Using SIESTA with LDA, we searched for the biaxial strain in the (0001) plane that brought the minimum direct gap of Mo2Te3Se (P-6m2) to 0.441 eV, within a tolerance of 0.008 eV. Structural relaxation had been performed beforehand with rev-vdW-DF2. Only the settings -1, -0.5, 0, +0.5 and +1 % were available for the calculations.

The first run, at +0.5 %, gave 0.476 eV. The result exceeded the target. Since one run could not indicate the direction, a further run followed at 0 %, which gave 0.515 eV. Drawing a straight line through the last two points gave an estimate of about +0.95 %. The nearest available setting was +1 %, which gave 0.438 eV. The result was accordingly accepted as matching the target of 0.441 eV, and the search was stopped.